The question here is which of 8 crystals of space group Imm2 has a volume per atom of 11.578 Å³, within 0.800 Å³. We calculate the volume per atom one candidate at a time with CHGNet 0.3.0 in the chgnet package.

For every candidate we already know the mean atomic mass, listed below.

| candidate | mean atomic mass (u) |
|---|---|
| In2Te3 | 122 |
| AlCoAgO3 | 40 |
| V3Co2RuSi3 | 51 |
| Ga5SbAs4 | 77 |
| Ga3In2As3P2 | 73 |
| In2Se3 | 93 |
| In2S3 | 65 |
| SiGeC14 | 17 |

Among crystals of space group Imm2, earlier results show that a higher mean atomic mass mostly comes with a larger volume per atom. This guides which candidate we try next. We begin with SiGeC14. The calculation gives 6.814 Å³. As the result falls short of the target, AlCoAgO3, with a higher mean atomic mass of 40 u, is calculated next and gives 11.734 Å³. So this crystal is the one we wanted, and we are done.